The question is which of 11 crystals that contain strontium has a volume per atom of 42.17 Å³, within 0.90 Å³. I calculated the volume per atom one candidate at a time with PBE in VASP. The table below gives the known mean atomic mass of each candidate.

| candidate | mean atomic mass (u) |
|---|---|
| Sr4HfO (P4/mmm) | 90.83 |
| SrZrO2 (Cmmm) | 52.71 |
| Sr4Er (R-3m) | 103.55 |
| BaSr2O2 (I4/mmm) | 68.91 |
| SrHfSb2 (P6/mmm) | 127.41 |
| SrErAs3 (cubic perovskite) | 95.93 |
| CsSrMg6 (Amm2) | 45.80 |
| SrTiTe3 (cubic perovskite) | 103.66 |
| BaSrAl4 (F-43m) | 55.48 |
| Sr2AlO (P4/mmm) | 54.56 |
| SrAlO (P4/nmm) | 43.53 |

Among crystals that contain strontium, a higher mean atomic mass has mostly gone with a larger volume per atom in earlier results. I relied on that when picking candidates.

For SrTiTe3, my first candidate, the volume per atom is 32.09 Å³.

That is too low. The next candidate has a higher mean atomic mass. It is SrHfSb2, at 127.41 u, and it gives 42.46 Å³.

This crystal is the one I was searching for.